Search over biaxial strain in the (001) plane for a chosen mean nearest-neighbour distance of TiSnPb2O6 (I4mm)

Search over biaxial strain in the (001) plane for TiSnPb2O6 (I4mm): the mean nearest-neighbour distance should come to 2.047 Å within 0.001 Å. Calculations: PBE, VASP 6.6.1. Only the settings 0, +0.5, +1 and +1.5 % are open for runs.

Run 1 at 0 % yields 2.039 Å.

So far the result is too low. Because stretching a crystal usually moves its atoms apart, the search moves to +0.5 %. The result there is 2.041 Å.

Still short of the target. Going further, to +1.5 %, gives 2.047 Å.

Within tolerance at +1.5 % (2.047 Å). Total: three runs.